### The biaxial strain in its plane required for a set band gap in VSeS (single layer)

Problem: find the biaxial strain in its plane for which the band gap of VSeS (single layer) equals 1.093 eV within a tolerance of 0.020 eV. Calculations use HSE06 in VASP 6.6.1. Before the calculations, each structure was relaxed using PBE. Consider only -1, -0.5, 0, +0.5 and +1 %, since runs at any other setting are not possible here.

The first run, at 0 %, gives 0.969 eV.

The value is below the target, and a single point gives no direction. We therefore try +0.5 %, which gives 0.886 eV.

Since the step increased the distance to the target, the next setting is -0.5 %, on the opposite side. It yields 1.054 eV.

The change was in the right direction but insufficient. Continuing to -1 % gives 1.139 eV.

The target 1.093 eV is bracketed by the adjacent settings -1 % and -0.5 %, but no setting gives a result within the tolerance. Of the two, -0.5 % is closer, at 1.054 eV. A linear estimate places the target at about -0.73 %.

The runs described above are listed below in the order in which they were made.

```
strain (%)  band gap (eV)
0                   0.969
0.5                 0.886
-0.5                1.054
-1                  1.139
```